Picking a crystal by band gap from among crystals with the zinc-blende structure

We have 9 crystals with the zinc-blende structure, and we want the one whose band gap comes to 3.07 eV, give or take 0.10 eV. Each candidate gets its own GLLB-SC calculation in GPAW. These calculations use structures that were relaxed with a different method, HSE06.

For every candidate we already know the mean atomic mass, listed below.

```
candidate  mean atomic mass (u)
CdSe                         96
InP                          73
CdTe                        120
MgSe                         52
ZnTe                         96
GeC                          42
BeSe                         44
SiC                          20
BN                           12
```

For crystals with the zinc-blende structure, earlier results suggest that a higher mean atomic mass mostly goes with a smaller band gap. That tells us which candidate to try.

Our first choice is BN, and we get 6.63 eV. The result exceeds the target. The next choice, InP, has a higher mean atomic mass of 73 u and gives 1.39 eV. From the last two results, a straight line says we need a mean atomic mass of roughly 53 u. Among the remaining crystals, MgSe is nearest with 52 u. Its result is 4.99 eV. After three runs, the picture is this. Based on our results and the rule behind the search, the wanted crystal should have a mean atomic mass between 52 u and 73 u. When we check the untried candidates, not one of them has a mean atomic mass in that interval. So we close the search without finding it. For reference, the closest value we saw was InP's, 1.39 eV.